Target: a change in volume per atom of 4.172 % (tolerance 0.200 %) among 10 aluminium-doped crystals that contain oxygen. I run PBE in VASP on one candidate after another. For each candidate the distance to the site's neighbours is already known from earlier calculations, as follows.

| candidate | crystal structure | defect | mean distance to neighbours (Å) |
|---|---|---|---|
| Na2PtO3 | Fddd | Al-doped, cell of 24 atoms | 1.9820 |
| SiO2 | C2/c | Al-doped, cell of 24 atoms | 1.7492 |
| Fe2SiO4 | spinel | Al-doped, cell of 28 atoms | 1.7962 |
| TiSiO4 | I-4 | Al-doped, cell of 24 atoms | 1.7589 |
| HfSiSn2O8 | C2/m | Al-doped, cell of 36 atoms | 1.9661 |
| SiGeO4 | P2_1/c | Al-doped, cell of 36 atoms | 1.8978 |
| MgZn2O3 | P3m1 | Al-doped, cell of 36 atoms | 1.8171 |
| SiGeSn2O8 | Cmm2 | Al-doped, cell of 24 atoms | 1.9529 |
| MgTiB2O6 | R-3 | Al-doped, cell of 40 atoms | 1.9456 |
| Si3Ge2O10 | C2 | Al-doped, cell of 30 atoms | 1.7526 |

Among aluminium-doped crystals that contain oxygen, a larger distance to the site's neighbours has mostly gone with a smaller change in volume per atom in earlier results, so I let the distance to the site's neighbours guide my choice.

The first crystal I calculate is Al-doped MgTiB2O6, with a change in volume per atom of -1.056 %. Too low, so next a crystal with a smaller distance to the site's neighbours: Al-doped Si3Ge2O10, at 1.7526 Å. It gives 2.636 %. Below target, so I go to Al-doped SiO2, with a smaller distance to the site's neighbours of 1.7492 Å, and get 4.273 %. This crystal meets the target of 4.172 %, and the search is over.